# Candidates among crystals of three elements with a prescribed volume per atom

Which of 10 crystals of three elements has a volume per atom of 12.2 Å³, within 0.4 Å³? The volume per atom is calculated for one candidate at a time, with PBE in VASP.

The mean atomic mass of each candidate is already known and is listed below.

```
candidate           mean atomic mass (u)
LaMn9P4 (I4/mcm)                      54
Ti2AlCo (P4/mmm)                      45
TiV2H4 (I4_1/a)                       22
BaCdO2 (P4/mmm)                       70
BaZn2B2 (I4/mmm)                      58
MgAl2O4 (Pnma)                        20
LaZnCo2 (P6_3/mmc)                    81
TiCo2Pd (P4mm)                        68
Mg3SnO4 (Pm-3m)                       32
CdHg2Te3 (C2)                        149
```

For crystals of three elements, earlier results indicate that the mean atomic mass and the volume per atom mostly rise together. Candidates were therefore chosen on this basis.

First, LaZnCo2 is calculated, giving a volume per atom of 16.5 Å³. Since the value is too high, a candidate with a lower mean atomic mass is chosen. BaZn2B2 (58 u) gives 17.4 Å³. For BaZn2B2, the value moves away from the target, which shows that the mean atomic mass is not the only factor. The search is continued nonetheless. With the result too high, TiV2H4 is taken next, as its mean atomic mass of 22 u is lower. It gives 7.6 Å³. A straight line through the last two results puts the target at a mean atomic mass of about 39 u. Of the remaining candidates, Ti2AlCo comes closest with 45 u, and it gives 14.7 Å³. A straight line through the last two results puts the target at a mean atomic mass of about 37 u. Of the remaining candidates, Mg3SnO4 comes closest (32 u), and it gives 12.0 Å³. The target 12.2 Å³ is thereby met, so this crystal was taken as the one looked for.